### Matching a wanted bulk modulus within a set of crystals with the spinel structure

Among 8 crystals with the spinel structure, we look for one with a bulk modulus of 156 GPa, to within 5 GPa. Calculations use PET-MAD-S 1.6 in UPET 0.3.1, one candidate per run.

The table below lists the mean nearest-neighbour distance for each candidate, taken from earlier calculations.

| candidate | mean nearest-neighbour distance (Å) |
|---|---|
| ZrHf2N4 | 2.1134 |
| Na2WSe4 | 2.5151 |
| MgAl2Se4 | 2.5493 |
| ZnIn2O4 | 2.0664 |
| Na2WS4 | 2.3904 |
| CaIn2O4 | 2.2011 |
| MgIn2O4 | 2.0722 |
| In2CdO4 | 2.1873 |

Among crystals with the spinel structure, a larger mean nearest-neighbour distance has mostly gone with a lower bulk modulus in earlier results, and this guides which candidate we try. Candidate one: MgAl2Se4. Result: 70 GPa. Because the result is too low, Na2WS4 is calculated next. Its mean nearest-neighbour distance of 2.3904 Å is smaller, and it yields 30 GPa. The rule of thumb fails for Na2WS4, whose result moved away from the target. The mean nearest-neighbour distance alone does not settle it, so we keep going. Because the result is too low, ZnIn2O4 is calculated next. Its mean nearest-neighbour distance of 2.0664 Å is smaller, and it yields 154 GPa. This is the crystal we were looking for, so the search ends here.